Which of 13 crystals that contain sulfur has a shear modulus of 53.4 GPa, within 2.0 GPa? We calculate the shear modulus with PBEsol in Quantum ESPRESSO, one candidate at a time. Earlier calculations give the volume per atom of each candidate. Here they are.

```
candidate  structure  volume per atom (Å³)
Ca4SO3         Pm-3m                  16.1
FeS2            Pnnm                  13.0
CuInS2          R-3m                  22.3
TlCu2S2       I4/mmm                  18.2
Y2Se2S         P-6m2                  28.9
Mg3ZnS4        Pm-3m                  17.0
CaYAsS        P4/mmm                  23.1
Cd2SeS          P3m1                  26.5
AlInS3      P6_3/mmc                  20.4
Pb2SeS          C2/m                  27.0
BeCdSeS          R3m                  20.7
Cd3HgSeS3       P3m1                  25.8
Pb2TeS        P4/mmm                  29.7
```

Earlier results for crystals that contain sulfur show that those with a larger volume per atom mostly have a lower shear modulus. We use this to guide the choice. We begin with Pb2SeS and get 31.4 GPa. This is too low, so we go to a crystal with a smaller volume per atom. That is CaYAsS, with 23.1 Å³. Its result is 49.2 GPa. From the last two results, a straight line points to a volume per atom of roughly 22.2 Å³. We take CuInS2, with 22.3 Å³, as the closest. It gives 12.6 GPa. This is further from the target than before, even though CuInS2 was chosen by the rule of thumb. Clearly the volume per atom is not the only thing that matters. We keep going. We are below the target. So we look for a smaller volume per atom. Ca4SO3, at 16.1 Å³, gives 63.3 GPa. Using a straight line through the last two results, we aim for a volume per atom near 17.3 Å³. The best match left is Mg3ZnS4, at 17.0 Å³. It gives 54.0 GPa. This is the crystal we were looking for.